**Cd (hcp): setting the Drude plasma energy by pressure**

We want to know at what pressure the Drude plasma energy of Cd (hcp) comes to 8.12 eV, give or take 0.01 eV. To find out, we run PBEsol in Quantum ESPRESSO. Calculations are limited to this set: 0, 2, 4 and 8 GPa.

The first run, at 0 GPa, gives 8.02 eV. The first run, at the outermost setting, gave a value that is too low. With that, the search can only move in one direction. Next comes 4 GPa, with a result of 8.19 eV. From the last two runs, a linear estimate puts the target at roughly 2.4 GPa. We run at 2 GPa, as close as we can get, and obtain 8.13 eV. The result lies within the tolerance, which completes the search.